## Matching a target Young's modulus within crystals that contain magnesium

Goal: one of 10 crystals that contain magnesium with a Young's modulus of 112.5 GPa, within 3.0 GPa. Candidates are calculated singly with PBE in Quantum ESPRESSO.

The volume per atom of each candidate is known from earlier calculations and is listed below.

| candidate | structure | volume per atom (Å³) |
|---|---|---|
| MgZn2CdO4 | Pm | 13.36 |
| MgTlH3 | cubic perovskite | 13.17 |
| MgNiF4 | Cmmm | 11.48 |
| MgSe | wurtzite | 26.93 |
| MgHgO2 | P3m1 | 14.99 |
| MgSiN2 | P3m1 | 11.10 |
| RbMgF3 | cubic perovskite | 14.08 |
| RbMgScN2 | P-4m2 | 20.50 |
| MgZn3Se4 | Pmm2 | 24.33 |
| MgMnSeS | Pmm2 | 24.33 |

The choice follows what earlier results show for crystals that contain magnesium, namely that the Young's modulus tends to fall as the volume per atom rises.

The search begins with RbMgScN2. Its Young's modulus is 49.4 GPa. That is too low, so I take a crystal with a smaller volume per atom next: MgTlH3, whose volume per atom is 13.17 Å³. It gives 69.1 GPa. Since this falls short, the next candidate should have a smaller volume per atom. I choose MgSiN2, at 11.10 Å³, and get 207.0 GPa. Too high, so I move to a larger volume per atom and pick MgNiF4 (11.48 Å³). The result is 114.3 GPa. That matches the target of 112.5 GPa within the tolerance, and I stop after four runs.